## Biaxial strain in the (001) plane required for a target volume per atom in In6IrSi2O8 (Fm-3m)

The question was at which biaxial strain in the (001) plane the volume per atom of In6IrSi2O8 (Fm-3m) reached 14.94 Å³, within 0.02 Å³. It was answered with PBE calculations in Quantum ESPRESSO 7.5. Runs were available for -3.6, -2.4, -1.2 and 0 %, and only for these.

The run at -1.2 % came first and yielded 15.22 Å³. The result up to this point was too high, and stretching a crystal usually gives it more volume. The search accordingly moved to -3.6 %, where the value was 14.93 Å³. This was within the tolerance, and the search ended after two runs. Interpolation between the runs put exactly 14.94 Å³ at about -3.52 %.